The question was which biaxial strain in the (001) plane gave Th2BrN2Cl (P2_1/m) an effective electron mass of 0.65 mₑ, within 0.01 mₑ. It was answered with calculations using r2SCAN in the unnamed plane-wave code. The workflow allowed runs at -3, -1.5, 0, +1.5 and +3 % and at no other settings.

Starting at 0 %, the calculated value was 0.71 mₑ. Being too high, the first result alone did not indicate which way to move. A second run at -3 % gave 0.65 mₑ. This was within the tolerance of the target, and the search ended after two runs.